In this section I look among 11 point defects in crystals that contain selenium for one whose change in volume per atom is -0.9 %, to within 0.1 %. Each candidate was calculated in turn with rVV10, using the unnamed plane-wave code.

From earlier calculations, the distance to the site's neighbours of each candidate is already known. I list these values in the following table.

| candidate | crystal structure | defect | mean distance to neighbours (Å) |
|---|---|---|---|
| HfSe2 | CdI2 type | Pb-doped, cell of 27 atoms | 2.91 |
| SnSe2 | CdI2 type | Lu-doped, cell of 27 atoms | 2.83 |
| MoSe2 | P6_3/mmc | 25% La | 2.97 |
| WSe2 | P6_3/mmc | C-doped, cell of 24 atoms | 2.04 |
| Ga3InTeSe3 | P3m1 | Bi-doped, cell of 32 atoms | 2.79 |
| Zr2Sn2SeS7 | P3m1 | 14.3% Br | 2.83 |
| AlSe | P6_3mc | Br-doped, cell of 48 atoms | 2.70 |
| Ge8Se7S | Pm | 6.25% Ga | 2.64 |
| Ga8Se5S3 | P3m1 | Sn-doped, cell of 48 atoms | 2.70 |
| TiMoSe2S2 | P3m1 | P-doped, cell of 24 atoms | 2.42 |
| ZrSn3Se8 | P2/m | Al-doped, cell of 36 atoms | 2.64 |

For point defects in crystals that contain selenium, previous results indicate that the change in volume per atom is mostly larger when the distance to the site's neighbours is larger. This tells me which candidate to take next.

I began with Zr2Sn2SeS7 with 14.3% Br, for which the change in volume per atom comes out as 1.2 %. Since the value exceeds the target, the next candidate should have a smaller distance to the site's neighbours. I chose Ge8Se7S with 6.25% Ga (2.64 Å) and obtained -0.8 %. That matches the target of -0.9 %, and the search among the crystals is complete.